Among 11 crystals that contain arsenic, one with a maximum zone-centre phonon frequency without LO shift of 247.76 cm⁻¹, within 20.00 cm⁻¹, is wanted. The calculations are done with LDA in CP2K 2026.2, candidate by candidate. For each candidate we already have the volume per atom from previous calculations:

<table>
<tr><th>candidate</th><th>volume per atom (Å³)</th></tr>
<tr><td>GaInBiAs (Pmm2)</td><td>28.99</td></tr>
<tr><td>Al3As2P (I-4m2)</td><td>21.52</td></tr>
<tr><td>InSbAsN (P3m1)</td><td>22.08</td></tr>
<tr><td>AlGa2SbAs2 (Imm2)</td><td>24.12</td></tr>
<tr><td>Al4Sb3As (P3m1)</td><td>26.82</td></tr>
<tr><td>GaInAs2 (P-4m2)</td><td>24.86</td></tr>
<tr><td>Al2SbAs (Pmn2_1)</td><td>25.20</td></tr>
<tr><td>AlIn4AsP4 (Imm2)</td><td>24.33</td></tr>
<tr><td>GaBAs2 (R3m)</td><td>17.58</td></tr>
<tr><td>GaB2SbAs2 (P3m1)</td><td>17.58</td></tr>
<tr><td>GaIn2SbAs2 (Imm2)</td><td>27.62</td></tr>
</table>

Earlier results for crystals that contain arsenic show that those with a larger volume per atom mostly have a lower maximum zone-centre phonon frequency without LO shift. We use this to guide the choice of the next candidate.

We begin with Al3As2P. Its maximum zone-centre phonon frequency without LO shift comes out as 433.45 cm⁻¹.

That is too high. Moving to a larger volume per atom, we take Al4Sb3As, whose volume per atom is 26.82 Å³. Its result is 360.19 cm⁻¹.

The value lies above the target. We therefore choose a crystal with a larger volume per atom, namely GaInBiAs (28.99 Å³), which gives 217.50 cm⁻¹.

From a linear estimate, a volume per atom of about 28.53 Å³ should hit the target. Of the remaining crystals, GaIn2SbAs2 is closest at 27.62 Å³, and its result is 252.75 cm⁻¹.

This crystal is the one we were looking for, so the search ends after four runs.